Finding the biaxial strain in the (001) plane at which SrLaGa8 (C2/m) reaches a target volume per atom

Which biaxial strain in the (001) plane gives SrLaGa8 (C2/m) a volume per atom of 20.924 Å³? We accept results within 0.010 Å³. The calculations use VASP with r2SCAN. Only a fixed set of settings can be used. These are 0, +0.5, +1 and +1.5 %.

The first run, at 0 %, gives 20.653 Å³.

So far the result is too low. Because stretching a crystal usually gives it more volume, the next setting is +0.5 %. It gives 20.772 Å³.

A linear estimate puts the target at about +1.14 %. We choose the nearest setting, +1 %. The run gives 20.856 Å³.

We draw a straight line through the last two results. It meets the target near +1.40 %. We run at +1.5 %, the closest setting, and get 20.918 Å³.

This meets the target. The search is over after four runs.